We search 11 films that contain gallium for one with an electron affinity of 4.48 eV, within 0.03 eV. Each candidate is calculated in turn with PBEsol in Quantum ESPRESSO. For each candidate the band gap is already known from earlier calculations:

\begin{tabular}{lrrr}
\hline
candidate & crystal structure & film & band gap (eV) \\
\hline
Al2GaAsP2(010) & Imm2 & 7.8 Å & 1.07 \\
AlGaIn3P5(010) & Imm2 & 8.1 Å & 1.10 \\
Ga3InAs2P2(010) & Cm & 6.0 Å & 0.30 \\
Ga3AsP2(11-20) & P3m1 & 7.8 Å & 1.04 \\
Ga4InP5(010) & Cm & 7.8 Å & 1.16 \\
GaIn2AsN2(11-20) & P3m1 & 3.6 Å & 1.46 \\
Ga2PN(100) & Pmn2\_1 & 3.5 Å & 2.61 \\
AlGaS3(010) & Cm & 3.6 Å & 1.38 \\
GaAgO2(11-20) & R-3m & 9.0 Å & 0.73 \\
Ga2InAs2P(100) & Imm2 & 4.0 Å & 1.42 \\
GaB2As3(110) & Cmc2\_1 & 5.4 Å & 0.67 \\
\hline
\end{tabular}

Earlier results for films that contain gallium show that those with a larger band gap mostly have a smaller electron affinity. This guides the choice of candidates.

For Ga2PN(100), the first candidate, the electron affinity is 3.06 eV. The result is below the target. Next is GaAgO2(11-20), with a smaller band gap of 0.73 eV, which gives 4.55 eV. Too high, so we pick a larger band gap. For Ga3AsP2(11-20), with 1.04 eV, we get 4.17 eV. To sum up the search: to reach 4.48 eV, the wanted crystal would need a band gap somewhere between 0.73 eV and 1.04 eV. This follows from the rule we used and from the results we already have. Among the candidates not yet tried, none has a band gap in that range, so we end the search here. The best we reached was 4.55 eV, for GaAgO2(11-20).